Out of 12 films that contain lithium, I want one whose ionisation energy comes to 4.890 eV within 0.080 eV. The calculations use PBEsol in GPAW, and I do them for one candidate at a time.

I collected the band gap of the candidates from earlier calculations in the following table.

\begin{tabular}{lrrr}
\hline
candidate & crystal structure & film & band gap (eV) \\
\hline
Na2Li3I5(001) & – & 15 Å, Na at the surface & 4.070 \\
NaLiCl2(110) & P4/mmm & 5.4 Å & 5.410 \\
LiGaSeS(100) & Pmn2\_1 & 9.7 Å & 1.959 \\
LiZnP(110) & – & 8 Å, Li at the surface & 1.276 \\
LiCrPBr(11-20) & P3m1 & 5.3 Å & 0.292 \\
NaLiY2Se4(010) & C2/m & 8.1 Å & 1.976 \\
LiBeAs(100) & P4/nmm & 7.5 Å & 1.244 \\
LiC(010) & Immm & 4.8 Å & 3.393 \\
LiInAsCl(11-20) & R3m & 4.2 Å & 2.135 \\
LiMgN(001) & Pnma & 10.0 Å & 0.459 \\
Li2Se(111) & antifluorite & 17.2 Å & 3.022 \\
LiBiTeSe(100) & Pmn2\_1 & 4.5 Å & 1.222 \\
\hline
\end{tabular}

Among films that contain lithium, a larger band gap has mostly gone with a higher ionisation energy in earlier results, so I chose the next candidate on that basis. First run: NaLiCl2(110), giving 6.946 eV. Above the target, so next comes LiInAsCl(11-20), whose band gap is smaller at 2.135 eV. It gives 5.394 eV. The straight line through the last two results meets the target near a band gap of 1.071 eV, so I ran LiBiTeSe(100), whose band gap of 1.222 eV is the closest left. It gives 4.885 eV. The result meets the target value 4.890 eV, so this is the crystal I was looking for.